Target: a band gap of 0.700 eV for ZrSO (P4/nmm), within 0.004 eV. The setting varied is strain along [110] under uniaxial stress, and each run uses PBE in the unnamed plane-wave code. The available settings are limited to -3, -2, -1 and 0 %.

The first run, at 0 %, gives 0.791 eV. The first run used a setting at one end of the available range, and its value was too high. Only settings on one side therefore remain, and the next is -1 %, which gives 0.759 eV. From the last two runs, a linear estimate places the target at roughly -2.8 %. The run at -3 %, the nearest setting, yields 0.702 eV. The result is close enough to the target, and no further runs are needed.